This search looks for the shear strain between [1-100] and [11-20] that brings the minimum direct gap of GaN (wurtzite) to 1.682 eV within 0.010 eV. All runs use PBE+D3 in CP2K. Relaxation of the crystal structures had been done beforehand with PBEsol. Runs are possible at 0, +2.25, +4.5 and +6.75 % only, so the answer has to be one of these settings.

At 0 %, the first run yields 1.917 eV. A value above the target came from the very first run, which used an extreme setting. Only the settings on the opposite side are left, and +2.25 % is tried next, giving 1.848 eV. According to a straight line through the two latest runs, the target should be met near +7.7 %. The nearest setting, +6.75 %, gives 1.681 eV. That result lies close enough to 1.682 eV, so no further run is needed.

Below, the runs are collected in the order in which they were performed.

| strain (%) | minimum direct gap (eV) |
|---|---|
| 0 | 1.917 |
| 2.25 | 1.848 |
| 6.75 | 1.681 |